**Locating a crystal with a set minimum direct gap among crystals of space group I-4m2**

Which of 9 crystals of space group I-4m2 has a minimum direct gap of 4.37 eV, within 0.10 eV? The minimum direct gap is calculated with optB88-vdW in CP2K, one candidate at a time. Geometries come from a prior relaxation with PBEsol. The mean atomic mass of each candidate is already known:

```
candidate   mean atomic mass (u)
CsScF4                        42
Al2InP3                       44
B3PN2                         15
Al5Sb3As2                     65
Ga5SbAs2P2                    68
LaTa2AgO7                     66
Al5As2P3                      38
ZrHfO4                        56
LaYV2O8                       38
```

Within crystals of space group I-4m2, earlier results show mean atomic mass and minimum direct gap mostly moving in opposite directions, a higher mean atomic mass with a smaller minimum direct gap. This guides the search.

First candidate: CsScF4. Its minimum direct gap comes out as 6.68 eV. Too high. Next is a crystal with a higher mean atomic mass: LaTa2AgO7, at 66 u. It gives 1.32 eV. Following a linear estimate, the target should lie at a mean atomic mass of about 52 u. No remaining crystal is closer to this than ZrHfO4, at 56 u. Its result is 4.40 eV. That is close enough to the target, and this crystal is the one looked for.